We ask at which pressure the density of Hg3S2Cl2 (I2_13) reaches 6.84 g/cm³, within 0.04 g/cm³. r2SCAN calculations in the unnamed code answer this. Calculations are available only at 0, 1, 2 and 4 GPa.

We start at 0 GPa. This gives 6.60 g/cm³. The current result is too low. It is known that pressure raises the density. The search therefore moves to 1 GPa, which gives 6.83 g/cm³. It matches the target of 6.84 g/cm³ within the tolerance. No further runs are needed.